For MoSi2 (I4/mmm), we look for the thickness of a film with (001) faces that brings the density of states near the Fermi level to 0.460 states/eV per atom, to within 0.050 states/eV per atom, using PBEsol calculations in VASP. Runs can be done only at 3.9, 7.8, 11.7 and 15.7 Å, and at no other settings.

First up is 3.9 Å, giving 1.255 states/eV per atom.

Run one used an extreme setting, and its value was too high. That leaves settings on one side only, and 7.8 Å comes next, giving 0.478 states/eV per atom.

This is close enough to 0.460 states/eV per atom, and the search ends.